For CdHg2Te3 (Imm2), the biaxial strain in the (001) plane is sought at which the mean nearest-neighbour distance equals 2.7976 Å within 0.0010 Å. The search uses LDA as implemented in CP2K. It should be borne in mind that the workflow permits runs at -2.4, -1.2, 0, +1.2 and +2.4 % alone.

At -1.2 %, the starting point, the result is 2.7908 Å.
The value so far is too low. Since stretching a crystal usually moves its atoms apart, the next setting lies on the side this indicates, and +1.2 % gives 2.8048 Å.
On a linear estimate from the two most recent runs, the target lies near 0.0 %. A run at 0 %, the nearest available setting, gives 2.7978 Å.
With this the target of 2.7976 Å is met to within tolerance, and no further runs are needed.